Target: a maximum atomic spin moment of 1.7 μB within 0.1 μB, among 12 films that contain ruthenium. Each candidate was calculated individually with PBEsol using the unnamed code.

The candidates and their densities of states near the Fermi level, as obtained in earlier calculations, are as follows.

```
candidate            crystal structure                     film  DOS within 0.2 eV of the Fermi level (states/eV per atom)
Ti2Ru2SO7(010)                       –   13 Å, S at the surface                                                        0.6
Ni4Pt3Ru2(001)                       –  12 Å, Ru at the surface                                                        1.7
Co3Ru4(11-20)                     R-3m                    5.2 Å                                                        1.4
Co3Ru3Si3Ge2Pb(100)                  –  14 Å, Pb at the surface                                                        0.6
Th2Co3RuAs4(100)                     –   8 Å, Ru at the surface                                                        0.6
FeCo2Ru(001)                         –   8 Å, Ru at the surface                                                        1.1
CoRh2Ru(100)                         –   8 Å, Ru at the surface                                                        1.5
Co2RhRu2(11-20)                    R3m                    5.2 Å                                                        1.5
Ti2Ru2SeO7(010)                      –  13 Å, Se at the surface                                                        0.6
FeRu2Pb(110)                   Heusler                    6.6 Å                                                        1.2
Al5CoRu4(110)                   P4/mmm                    6.3 Å                                                        1.1
Al6CoNiRu4(010)                   Cmmm                    6.2 Å                                                        0.8
```

Within films that contain ruthenium, earlier results link a higher density of states near the Fermi level to a larger maximum atomic spin moment in most cases. The candidates were chosen on this basis.

For Al6CoNiRu4(010), the first candidate, the calculated maximum atomic spin moment is 0.0 μB.

Too low. Moving to a higher density of states near the Fermi level, the next candidate is Co2RhRu2(11-20) (1.5 states/eV per atom), which yields 1.7 μB.

This crystal meets the criterion, and the search stops here.